Among 10 crystals that contain aluminium, we look for one with an effective hole mass of 0.67 mₑ, to within 0.05 mₑ. Candidates are calculated one after another with r2SCAN in VASP. For each candidate, the band gap is already available from previous calculations:

```
candidate	structure	band gap (eV)
SrAl2SnO6	I-42m	1.438
AlIn4N5	R3m	0.312
AlGa2InS6	R3	1.490
ScAlB2N4	P3m1	2.273
AlCuSeS	P-4	1.937
Al5BN6	P3m1	4.693
Al3Ga2Sb4As	Imm2	0.855
AlIn2Sb3	I-4m2	0.605
LaMgAlO4	I4mm	3.176
Al7InSb3As2P3	Pm	0.806
```

Earlier results for crystals that contain aluminium show that those with a larger band gap mostly have a larger effective hole mass. This guides the choice of the next candidate.

First candidate: Al3Ga2Sb4As, with 0.15 mₑ. To raise the result, ScAlB2N4 is taken next, with a larger band gap of 2.273 eV. It gives 0.81 mₑ. A straight line through the last two results puts the target at a band gap of about 1.972 eV. Of the remaining candidates, AlCuSeS comes nearest (1.937 eV). It gives 0.73 mₑ. Linear estimate: band gap about 1.685 eV. Nearest remaining candidate: AlGa2InS6, 1.490 eV. Result: 0.65 mₑ. The tolerance is met, and the search ends with this crystal.